A search over crystals of three elements for a chosen mean nearest-neighbour distance

The task is to find, among 11 crystals of three elements, a crystal whose mean nearest-neighbour distance is 2.64 Å to within 0.03 Å. Each candidate is calculated in turn with HSE06, using the unnamed plane-wave code. For each candidate we already know the mean atomic mass, as listed below.

| candidate | structure | mean atomic mass (u) |
|---|---|---|
| Ta3Co2Cu | P4/mmm | 120.71 |
| InCu6Sn | P-6m2 | 76.85 |
| SrTiO3 | R-3 | 36.70 |
| Al4Ni3Ag | Cmmm | 48.98 |
| TaNb2W5 | I4/mmm | 160.75 |
| Ta7NbN8 | P-6m2 | 91.98 |
| Cu2GeSe3 | Cm | 72.77 |
| Ni5PdC2 | C2 | 52.99 |
| Zr3SnO8 | Cm | 43.36 |
| V2AlC | R-3m | 35.22 |
| GaAgO2 | R-3m | 52.40 |

The choice of candidates is guided by earlier results for crystals of three elements, in which a higher mean atomic mass mostly comes with a larger mean nearest-neighbour distance. The calculation for SrTiO3, our first candidate, yields 1.99 Å. That falls short of the target, so we move to Ta3Co2Cu, which has a higher mean atomic mass of 120.71 u. The calculation gives 2.65 Å. That makes this crystal the one sought, and no further candidates need to be checked.